At what share of Cl replaced by Br does the lattice parameter a of LiCl (rock salt) reach 5.2483 Å, to within 0.0200 Å? We answer this with PBE calculations in GPAW. Since calculations could be done at 0, 25, 50, 75 and 100 % only, the question must be answered among these values.

At 50 %, the starting point, the result is 5.3403 Å. We are above the target, but one result is not enough to fix the direction. A run at 25 % gives 5.2446 Å. Since this is within the tolerance of the target value, the search is complete after two runs.